### Co2NiRuSi8 (R3m): biaxial strain in the (0001) plane required for a target mean nearest-neighbour distance

For Co2NiRuSi8 (R3m), the aim is a mean nearest-neighbour distance of 2.3296 Å, within 0.0008 Å, by adjusting the biaxial strain in the (0001) plane. Each run is calculated with PET-OMat-S in UPET. Runs could be performed at 0, +0.75, +1.5 and +2.25 % and at no other settings.

Starting at +1.5 %, the result is 2.3358 Å. Since stretching a crystal usually moves its atoms apart and the present value is too high, 0 % is the natural next setting. It yields 2.3242 Å.

A linear estimate from the last two runs puts the target near +0.70 %. The closest setting available is +0.75 %, which gives 2.3299 Å. With this value inside the tolerance, no further runs are needed.